The task is to find the share of S replaced by O at which Li2S (antifluorite) has a density of 2.05 g/cm³, within 0.02 g/cm³. Calculations with PBEsol in VASP 6.6.1 provide the answer. Only the settings 0, 25, 50, 75 and 100 % are available for runs.

At 0 %, the first calculation yields 1.69 g/cm³. The first value is too low, and the setting behind it already lies at the edge of the range. The remaining candidates all lie on one side, and 25 % comes next. It yields 1.76 g/cm³. The last step went the right way but not far enough, so the next run goes further, to 50 %. It gives 1.84 g/cm³. That step helps but falls short, so you go on to 75 %, which yields 1.93 g/cm³. The value moved toward the target but did not reach it. You continue to 100 % and get 2.06 g/cm³. The value is within the tolerance, and the search ends after five runs. An interpolation between the runs puts exactly 2.05 g/cm³ at about 98.1 %.